Which pressure gives Pd3Se2 (R32) the wanted lattice parameter a

At what pressure does the lattice parameter a of Pd3Se2 (R32) come to 6.367 Å within 0.008 Å? I determined this with r2SCAN calculations in the unnamed code. The available runs cover 0, 2.5, 5, 7.5 and 10 GPa and nothing in between.

My first calculation is at 0 GPa. It gives 6.456 Å.

With the value too high, I used what is known from physics: pressure usually shortens the lattice parameters. That pointed me to 5 GPa, and the run gave 6.371 Å. That is within the tolerance, so I ended the search here after two runs.